**Finding a crystal with a chosen volume per atom among crystals that contain indium**

Among 10 crystals that contain indium, we are looking for one whose volume per atom is 18.33 Å³, to within 0.50 Å³. Each candidate is calculated in turn with WC in SIESTA 5.4.2. Here is the mean atomic mass of each candidate, known before the search begins.

| candidate | structure | mean atomic mass (u) |
|---|---|---|
| Sc3InN4 | Pm-3m | 38.2 |
| AlIn5N6 | P31m | 57.1 |
| Al4In2As3P3 | Cm | 54.6 |
| InAu2Sn | P-6m2 | 156.9 |
| In3Ag2Au | Amm2 | 126.2 |
| In4NiCu | I422 | 96.9 |
| GaInBi2O6 | P-6m2 | 69.8 |
| InAlSb2 | I-42d | 96.3 |
| GaInN2 | P3m1 | 53.1 |
| Al2Ga3InN6 | Cm | 38.5 |

Among crystals that contain indium, a higher mean atomic mass usually goes with a larger volume per atom, according to earlier results. This helps us decide which candidate to try next. The first candidate is Al2Ga3InN6, and its volume per atom comes out at 11.85 Å³. We are too low, which points to a crystal with a higher mean atomic mass. With 69.8 u, GaInBi2O6 fits, and it gives 14.69 Å³. A straight line through the last two results puts the target at a mean atomic mass of about 109.9 u. Of the candidates left, In4NiCu comes nearest (96.9 u), and it gives 18.56 Å³. That makes this crystal the one we wanted, and the search is done.